Picking a candidate from crystals that contain cadmium with a given band gap

Out of 11 crystals that contain cadmium, the goal is one with a band gap of 3.404 eV, within 0.080 eV. Candidates are calculated one after another with RS-DDH in VASP 6.6.1. Before these calculations, the structures had been relaxed with a different method, r2SCAN. The table below gives the known mean atomic mass of each candidate.

| candidate | mean atomic mass (u) |
|---|---|
| ZnCdHgTe3 (Imm2) | 126.86 |
| ZnCdHgSe3 (Imm2) | 102.55 |
| CdTe (zinc blende) | 120.00 |
| Cd3TeS2 (I-4m2) | 88.16 |
| Mg3Cd2O5 (Immm) | 37.77 |
| MgCdSeS (Pmm2) | 61.94 |
| ZnCdSeS (Pmm2) | 72.21 |
| Cd3HgS4 (P3m1) | 83.26 |
| Cd3HgTe4 (P3m1) | 131.03 |
| BeCdSeS (Pmm2) | 58.11 |
| Cd3HgSe4 (P3m1) | 106.71 |

For crystals that contain cadmium, previous results suggest that the mean atomic mass and the band gap tend to move in opposite directions. So a candidate with a higher mean atomic mass is likely to have a smaller band gap. First up is ZnCdSeS, with a band gap of 1.971 eV. That is too low, so the next candidate should have a lower mean atomic mass: Mg3Cd2O5, with 37.77 u. It gives 3.380 eV. So this crystal is the one, found after two runs.